## Exercise: finding a wanted effective hole mass among crystals that contain indium

There are 9 candidates, all of them crystals that contain indium. We want one with an effective hole mass of 0.230 mₑ, accurate to 0.020 mₑ. The calculations use HSE06, run in VASP.

Earlier calculations provide one number per candidate, the minimum direct gap. The table shows them.

| candidate | minimum direct gap (eV) |
|---|---|
| NaInSe2 (I-42d) | 2.428 |
| InAlN2 (P3m1) | 2.168 |
| In2BP3 (Imm2) | 1.327 |
| Li2InBS4 (I-4) | 4.177 |
| In2Ge2O7 (C2/m) | 3.901 |
| InP (wurtzite) | 1.474 |
| ScInS2 (R-3m) | 2.191 |
| MgZrInIr (F-43m) | 1.873 |
| InSiCN (P3m1) | 2.724 |

Earlier results give us a guide for crystals that contain indium. The minimum direct gap and the effective hole mass mostly rise together in them. So a larger minimum direct gap points to a larger effective hole mass. First we take ScInS2. Its effective hole mass is 0.287 mₑ. Too high. Next comes InAlN2, with a smaller minimum direct gap of 2.168 eV. It yields 0.561 mₑ. The rule of thumb fails for InAlN2. Its result lies further from the target. The minimum direct gap is only a rough guide, and we continue. We are above the target. We therefore move to a smaller minimum direct gap. The candidate In2BP3 has 1.327 eV and gives 0.217 mₑ. That is close enough to 0.230 mₑ. This crystal is our answer.